## Search over biaxial strain in the (10-10) plane for the target density of GaCuO2 (R-3m)

This search looks for the biaxial strain in the (10-10) plane at which the density of GaCuO2 (R-3m) comes to 6.101 g/cm³, within 0.006 g/cm³, using PET-OMat-S+D3(BJ) in UPET 0.3.1. Our setup supports runs at -0.5, 0, +0.5 and +1 % only.

The search begins at 0 %, with a result of 6.176 g/cm³. The value so far is too high. Since stretching a crystal usually lowers its density, the search moves to +1 %, which gives 6.100 g/cm³. The result matches the target of 6.101 g/cm³ within the tolerance, and the search stops after two runs. By interpolation, the runs give about +0.987 % as the setting for exactly 6.101 g/cm³.